### Screening crystals that contain yttrium for a given maximum zone-centre phonon frequency without LO shift

Question: which of 13 crystals that contain yttrium reaches a maximum zone-centre phonon frequency without LO shift of 480.85 cm⁻¹, within 20.00 cm⁻¹? Candidates are taken one by one and calculated with optB88-vdW in SIESTA.

The mean atomic mass of each candidate is already known and is listed below.

\begin{tabular}{lrr}
\hline
candidate & structure & mean atomic mass (u) \\
\hline
NaYAsBr & P4/mmm & 66.7 \\
YAlO3 & cubic perovskite & 32.8 \\
Y2SnPbO6 & R32 & 60.0 \\
YSc2InN4 & I4/mmm & 43.7 \\
YNiBi & half-Heusler & 118.9 \\
LuYO3 & P3m1 & 62.4 \\
Y3C2Br & P-3m1 & 61.8 \\
YPtBi & half-Heusler & 164.3 \\
Y2InN3 & P-3m1 & 55.8 \\
Y4PN3 & Pm-3m & 53.6 \\
YAlN2 & P3m1 & 36.0 \\
Y2TiPbO6 & R32 & 52.9 \\
YScAlN3 & P3m1 & 33.8 \\
\hline
\end{tabular}

To choose among the candidates, we use what earlier results show for crystals that contain yttrium: a higher mean atomic mass mostly comes with a lower maximum zone-centre phonon frequency without LO shift.

We start with YScAlN3. Its maximum zone-centre phonon frequency without LO shift comes out as 653.91 cm⁻¹. The result is too high. We move to a crystal with a higher mean atomic mass, LuYO3 (62.4 u), which gives 509.86 cm⁻¹. Through the last two results a straight line suggests a mean atomic mass near 68.2 u. NaYAsBr, at 66.7 u, is the nearest of the remaining candidates and gives 193.75 cm⁻¹. Summary after three runs: the wanted crystal should have a mean atomic mass somewhere between 62.4 u and 66.7 u, going by the results and the rule behind the search. The untried candidates all lie outside this range, so the search ends here. The closest value obtained was 509.86 cm⁻¹, for LuYO3.